# Locating the pressure at which CsInSO (Pmm2) reached the desired minimum direct gap

We sought the pressure at which CsInSO (Pmm2) had a minimum direct gap of 0.686 eV, within 0.010 eV, and answered the question with PBE in Quantum ESPRESSO. No settings other than 0, 1.5, 3 and 4.5 GPa could be used for the runs.

Starting at 1.5 GPa, the calculation gave 0.586 eV. The value was too low. Since one run alone did not indicate the direction, a second one followed at 0 GPa, giving 0.495 eV. A linear estimate from the last two runs placed the target near 3.1 GPa. The run was made at the nearest available setting, 3 GPa, and gave 0.661 eV. The value had moved the right way but not far enough. The next run was made further along, at 4.5 GPa, and gave 0.724 eV. The results for 3 GPa and 4.5 GPa, two neighbouring settings, bracketed the target of 0.686 eV without either lying within the tolerance, so no setting was found. The closest result, 0.661 eV, came from 3 GPa. A linear estimate put the crossing at about 3.6 GPa.